For HfO2 (P4_2/nmc), we seek the biaxial strain in the (001) plane that yields a minimum direct gap of 4.391 eV to within 0.030 eV, by means of PBE calculations in Elk. Prior to these calculations, all structures were relaxed using PBEsol. The settings considered here are limited to 0, +1, +2 and +3 %.

An initial run at +1 % yields 4.606 eV. The value so far is above the target. To establish the direction of change, a second run is made at +3 %, returning 4.162 eV. A straight line through the last two runs reaches the target at approximately +2.0 %. The nearest available setting, +2 %, gives 4.380 eV. As this matches 4.391 eV within the tolerance, the procedure is complete after three runs.